## Selecting from crystals of space group P6_3/mmc by mean nearest-neighbour distance

Among 11 crystals of space group P6_3/mmc, we seek a mean nearest-neighbour distance of 3.12 Å, allowing a deviation of 0.04 Å. Calculations with LDA in CP2K proceed one candidate at a time.

Each candidate comes with a known mean atomic mass, listed here.

\begin{tabular}{lr}
\hline
candidate & mean atomic mass (u) \\
\hline
Na3Bi & 69 \\
GaInO3 & 47 \\
V2AlC & 35 \\
TiO2 & 27 \\
InBiSb & 149 \\
FeTe2 & 104 \\
SnC & 65 \\
MoN & 55 \\
Mg3Cd & 46 \\
SnSe2 & 92 \\
Ti3Sn & 66 \\
\hline
\end{tabular}

Earlier calculations on crystals of space group P6_3/mmc reveal a trend: the crystals with a higher mean atomic mass mostly show a larger mean nearest-neighbour distance as well. The search follows this trend. A first calculation, for Ti3Sn, returns 2.85 Å. Too low a value calls for a higher mean atomic mass. With 92 u, SnSe2 fits, and its calculation yields 2.79 Å. Against the rule of thumb, the result for SnSe2 moves away from the target. The mean atomic mass is thus only part of the picture, and we go on. We are below the target and move to FeTe2, whose mean atomic mass of 104 u is higher. This gives 2.59 Å. The result for FeTe2 moves away from the target, against the rule of thumb, so the mean atomic mass is not all that counts. We continue the search. We are below the target and move to InBiSb, whose mean atomic mass of 149 u is higher. This gives 3.15 Å. With this crystal the search reaches its goal. It takes four runs in all.